Setting biaxial strain in the (0001) plane for a target mean nearest-neighbour distance in Cu6PtIr3 (P-6m2)

Which biaxial strain in the (0001) plane gives Cu6PtIr3 (P-6m2) a mean nearest-neighbour distance of 2.5479 Å? The tolerance is 0.0007 Å. Runs with PET-OMAD-S in UPET settle this. Each run must use one of the settings -2.4, -1.2, 0, +1.2 and +2.4 %.

Starting at +1.2 % gives a value of 2.5612 Å. The result up to now is too high. The relevant fact is that stretching a crystal usually moves its atoms apart. This points toward 0 %. At 0 % the value is 2.5607 Å. The last step went the right way but not far enough. The next run is further on, at -2.4 %. It gives 2.5483 Å. This lies within the tolerance, and the search ends.

Every run is listed in the table that follows. The rows keep the order in which the runs were made.

\begin{tabular}{lr}
\hline
strain (\%) & mean nearest-neighbour distance (Å) \\
\hline
1.2 & 2.5612 \\
0 & 2.5607 \\
-2.4 & 2.5483 \\
\hline
\end{tabular}